# Finding a target minimum direct gap among crystals of space group R3 that contain oxygen

Which of 13 crystals of space group R3 that contain oxygen has a minimum direct gap of 3.126 eV, within 0.100 eV? The minimum direct gap is calculated for one candidate at a time, with WC in SIESTA. The table below lists the formation energy of every candidate, taken from earlier calculations.

```
candidate  formation energy (eV/atom)
Zn4CdGeO6                     −1.4767
AlGa2InO6                     −2.1287
NaNb2CuO6                     −2.2786
MgZn4CdO6                     −1.7412
NaNb2AgO6                     −2.2816
Hf2ZnCdO6                     −2.7869
LiNb2HO6                      −2.3262
Lu2ScAlO6                     −3.5773
TiZn2PbO6                     −1.9147
ZnCdGe2O6                     −1.6574
RbLiNb2O6                     −2.6374
ZnCdSn2O6                     −1.6245
NaLiTa2O6                     −2.8565
```

Among crystals of space group R3 that contain oxygen, a higher formation energy has mostly been found together with a smaller minimum direct gap in earlier results. The search makes use of this.

1. The calculation for RbLiNb2O6, the first candidate, yields 3.886 eV.
2. This is too high, so a crystal with a higher formation energy is chosen next: NaNb2AgO6, with a formation energy of −2.2816 eV/atom. It gives 1.831 eV.
3. From the last two results, a linear estimate places the target near a formation energy of −2.5058 eV/atom. LiNb2HO6, with −2.3262 eV/atom, is the nearest candidate left and gives 3.060 eV.

This crystal is therefore the one that was sought, and the search ends here.